**YHg (CsCl type): reaching a set strain normal to the plane by adjusting biaxial strain in the (001) plane**

My target is a strain normal to the plane of −2.32 % for YHg (CsCl type), with a tolerance of 0.20 %. I vary the biaxial strain in the (001) plane and calculate each setting with r2SCAN in VASP. Runs are possible only at -2, -1, +1 and +2 %, so the answer has to come from these settings.

I started at −1 %, which gives 1.20 %. The value so far was too high. Since a crystal that is stretched in a plane usually gets thinner across it, I moved to +2 %, on the side this points to, and obtained −2.23 %. This result lies within the tolerance, and I ended the search at this point.